## Tuning the in-plane stress of NaAlSi (P4/nmm) by biaxial strain in the (001) plane

The question is: what biaxial strain in the (001) plane brings the in-plane stress of NaAlSi (P4/nmm) to 1.843 GPa, to within 0.200 GPa? The calculations use PBEsol in the unnamed code. For this question, the set of allowed settings is fixed: -2, -1, +1 and +2 %.

Run 1 is at -2 % and gives -2.412 GPa. The next run uses -1 % and gives -1.155 GPa. This choice follows from two facts: the value so far is too low, and more stretching needs more tensile stress. The linear estimate from the last two runs is about +1.4 %. At +1 %, the nearest available setting, the result is 1.039 GPa. A linear estimate from the last two runs puts the target near +1.7 %. We use the closest available setting, +2 %. It gives 1.965 GPa. The value is close enough to the target of 1.843 GPa, so no further run is needed.